Finding the biaxial strain in the (11-20) plane that gives Li2TaSbO6 (R3) a wanted mean nearest-neighbour distance

Here we search for the biaxial strain in the (11-20) plane that gives Li2TaSbO6 (R3) a mean nearest-neighbour distance of 1.9736 Å, within 0.0009 Å, using SevenNet-0 in SevenNet 0.13.0. Only the settings -1.2, 0, +1.2 and +2.4 % are available for runs.

At 0 %, the first result is 1.9845 Å. So far the result is too high. We know that stretching a crystal usually moves its atoms apart, so we move to -1.2 % and get 1.9736 Å. This meets the target within the tolerance, and the search ends.